The question taken up next concerns In8SiGeO16 (P-1): which pressure gives it a lattice parameter c of 8.26 Å, to within 0.01 Å? It is settled by calculations with PBEsol in VASP 6.6.1. Calculations are available at 0, 2, 4 and 6 GPa and at no other settings.

The search opens with a run at 0 GPa, which gives 8.32 Å.
So far the result is too high. It is known that pressure usually shortens the lattice parameters, and this points the search toward 4 GPa. The value there is 8.29 Å.
The change was right in direction but too small. A run at 6 GPa, further along, yields 8.26 Å.
This lies within the tolerance of the target, and the search ends after three runs.